Among 12 crystals of space group Immm, a crystal with a band gap of 1.921 eV, within 0.100 eV, was sought. Candidates were calculated one after another using LAK in VASP.

Earlier calculations had already given volume per atom for every candidate. These values are listed below.

| candidate | volume per atom (Å³) |
|---|---|
| HfTiSi2O8 | 9.73 |
| Y2ScN3 | 13.95 |
| Hf3SiO8 | 11.37 |
| Mg3Te2Se | 24.98 |
| YSc4N5 | 12.39 |
| HfSi2GeO8 | 9.48 |
| ScAl2N3 | 9.52 |
| HfSi2SnO8 | 10.08 |
| NbMo3 | 16.89 |
| Si2GeSnO8 | 9.34 |
| Zn3FeC4 | 10.29 |
| CoNi2Si6 | 12.93 |

Candidates were picked using a trend seen in earlier results for crystals of space group Immm, where those with a larger volume per atom mostly showed a smaller band gap.

For the first candidate, Zn3FeC4, the calculated band gap was 0.000 eV.

Since the last result fell short of the target, Si2GeSnO8 was tried next, as its volume per atom of 9.34 Å³ was smaller. It gave 3.436 eV.

A straight line through the last two results put the target at a volume per atom of about 9.76 Å³. Of the remaining candidates, HfTiSi2O8 came nearest, with 9.73 Å³, and it gave 1.924 eV.

The tolerance was met with this crystal, and the search ended.